Task: find the strain along [0001] under uniaxial stress that gave In2CO (R-3m) a volume per atom of 13.95 Å³, to within 0.01 Å³. The calculations were done with SevenNet-l3i5 in SevenNet 0.13.0. Runs could be carried out only at -2.4, -1.6, -0.8 and 0 %, so the search was restricted to these settings.

A first run was made at 0 %. It gave 14.01 Å³. Given a value that was too high, and given that stretching a crystal usually gives it more volume, the search moved to -1.6 %. The calculation returned 13.88 Å³. Treating the last two results as lying on a straight line gave an estimate of about -0.74 %, so the next run was made at -0.8 %, yielding 13.95 Å³. The value was within the tolerance of the target, which ended the search.